The question here is which pressure brings the Fermi velocity of NiSnPF (P4/mmm) to 2.561 ×10⁵ m/s within 0.020 ×10⁵ m/s, and we address it with PBE in VASP. Runs were possible at 0, 4, 8 and 12 GPa and at no other settings, which limits the question to these points.

At 0 GPa, the initial run gives 2.319 ×10⁵ m/s. With the first run at a limit of the range and its value too low, the search could move in one direction only. It turned next to 4 GPa, and the result was 2.455 ×10⁵ m/s. From the last two runs, a linear estimate puts the target at roughly 7.1 GPa. At 8 GPa, the closest setting available, the result is 2.564 ×10⁵ m/s. That is close enough to the target of 2.561 ×10⁵ m/s, and the search is complete after three runs.